We seek the share of Ag replaced by Pt at which Ag2Au (C2/c) has a lattice parameter c of 4.94 Å, to within 0.01 Å. The answer comes from r2SCAN calculations run in the unnamed plane-wave code. Calculations are available only at 0, 25, 50, 75 and 100 %.

Starting at 0 %, the calculation returns 5.04 Å.

The opening run, at an outermost setting, returned a value above the target. All remaining candidates lie on one side of it. The search continues with 50 %, which gives 4.94 Å. This lies within the tolerance of the target, and the search ends.